The goal is a density of 12.49 g/cm³, within 0.20 g/cm³. The candidates are 10 crystals that contain tantalum. We compute them one by one using PET-OMAD-S in UPET. Before any run, we have the mean atomic mass of each candidate. It is listed below.

```
candidate    structure  mean atomic mass (u)
Ta2Nb2Si3Ge         Pm                    88
Ti3Ta3Al2C4       P3m1                    66
TaRu              R-3m                   141
TaP             I4_1md                   106
TaNb5CN5          P3m1                    61
Ta2AgRu         I4/mmm                   143
TiTaRu2         P4/mmm                   108
TaWC2              P-6                    97
Ta2CuRu         I4/mmm                   132
TaCuN2            R-3m                    68
```

We can lean on earlier results for crystals that contain tantalum. In those, the density is mostly higher where the mean atomic mass is higher. So we pick candidates with that in mind.

We calculate Ta2CuRu first and get 14.57 g/cm³. Too high. We move to TaP, whose mean atomic mass is lower at 106 u. That gives 11.39 g/cm³. Fit a line through the two latest results. It suggests a mean atomic mass of roughly 115 u. Among the rest, TiTaRu2 is closest with 108 u. That gives 12.09 g/cm³. Start with the rule that guided the search. Combined with our results, it says the mean atomic mass should lie between 108 u and 132 u. Then compare that with the candidates still untried. There is no overlap. The nearest we came was 12.09 g/cm³, for TiTaRu2. So we stop here without finding the crystal we wanted.